Which of the crystals that contain iodine has the wanted mean nearest-neighbour distance

Our goal is a mean nearest-neighbour distance of 2.521 Å, within 0.040 Å, among 9 crystals that contain iodine. We run SevenNet-l3i5 in SevenNet on one candidate at a time.

The table below lists the mean atomic mass of each candidate, which is already known.

| candidate | mean atomic mass (u) |
|---|---|
| RbNiI3 (P6_3/mmc) | 105.0 |
| AlGaAg2As2I2 (C2) | 89.5 |
| GaCu2IN2 (I-4m2) | 58.6 |
| RbI (CsCl type) | 106.2 |
| AlCu2IN2 (I-4m2) | 51.5 |
| Ca6As2IBr3Cl2 (Pmm2) | 59.1 |
| SnH5CI3N2 (Amm2) | 45.4 |
| K2ReI6 (Fm-3m) | 114.0 |
| NaIO3 (P2_13) | 39.6 |

Earlier results for crystals that contain iodine show that those with a higher mean atomic mass mostly have a larger mean nearest-neighbour distance. We use this to guide the choice. The first candidate is K2ReI6, and its mean nearest-neighbour distance comes out as 3.032 Å. That is too high, so we move to a crystal with a lower mean atomic mass: AlGaAg2As2I2, at 89.5 u. It gives 2.533 Å. Its value is close enough to 2.521 Å, which makes it the crystal we wanted. The search took two runs.